This section follows a search for the biaxial strain in the (001) plane at which the volume per atom of Na2PtH6 (Fm-3m) equals 10.93 Å³ within 0.02 Å³, using PBEsol in VASP. Runs exist for 0, +1, +2 and +3 % and for no other settings, so the question has to be answered on this grid.

The search begins at 0 %, where the value is 10.53 Å³. Our current result is too low. We know from physics that stretching a crystal usually gives it more volume. This points to +2 % as the next setting, and the calculation gives 10.80 Å³. The linear estimate from the last two runs is about +3.0 %. The nearest available setting is +3 %, and there the value is 10.94 Å³. This is within the tolerance of the target, so the search ends here.